Search over share of Si replaced by Ge for a target lattice parameter a in SiO2 (Fd-3m)

The aim here is to find the share of Si replaced by Ge at which the lattice parameter a of SiO2 (Fd-3m) reaches 7.6278 Å within 0.0300 Å, using PBEsol calculations in VASP. Runs are available at 0, 25, 50, 75 and 100 % and at no other settings, which means the setting in question can only be one of these.

The initial run is made at 25 % and gives 7.5587 Å. As the result is too low and the direction of change is not yet known, the next run is placed at 75 %, which yields 7.8095 Å. Drawing a straight line through the two most recent points puts the target at roughly 39 %, and the run at 50 %, the nearest available setting, yields 7.6837 Å. The search ended without a setting inside the tolerance. Between the neighbouring settings 25 % and 50 %, the results bracket 7.6278 Å, yet both miss it by too much. The closest is 50 % with 7.6837 Å, while linear interpolation places the target near 39 %.